**Finding a crystal with a chosen elastic constant C12 among crystals of four elements**

We look for a crystal among 12 crystals of four elements whose elastic constant C12 is 126.1 GPa, to within 5.0 GPa. Each candidate is calculated in turn with SevenNet-0+D3(BJ), using SevenNet. Previous calculations have established the mean nearest-neighbour distance of each candidate. These values are collected here.

| candidate | structure | mean nearest-neighbour distance (Å) |
|---|---|---|
| Sc2AlGaO6 | R3 | 1.941 |
| YGa2InO6 | P-3m1 | 2.007 |
| Mg2Cd2TeSe3 | P3m1 | 2.612 |
| ScAl2GaO6 | R3 | 1.902 |
| BiSb3Te3Se3 | R3m | 2.950 |
| K2CaH2I2 | P4/mmm | 2.803 |
| Ba3ZrPb2O9 | P-3m1 | 2.303 |
| Y2ScInN4 | R3m | 2.342 |
| Y2AlGaO6 | R3 | 1.976 |
| ZrPbI2O2 | P4mm | 2.583 |
| Mg2Zn3Cd2Te7 | R3m | 2.700 |
| ScTaGe2O8 | I-4m2 | 1.810 |

In earlier results for crystals of four elements, crystals with a larger mean nearest-neighbour distance were mostly found to have a lower elastic constant C12. This is taken into account when selecting the next candidate.

Starting with Sc2AlGaO6, we obtain an elastic constant C12 of 166.3 GPa. That is above the target, so we choose Ba3ZrPb2O9, whose mean nearest-neighbour distance of 2.303 Å is larger. It gives 69.5 GPa. From a linear estimate through the last two results, the target lies near a mean nearest-neighbour distance of 2.091 Å. The closest remaining candidate is YGa2InO6, at 2.007 Å, which gives 129.3 GPa. This crystal therefore meets the requirement, which completes the search.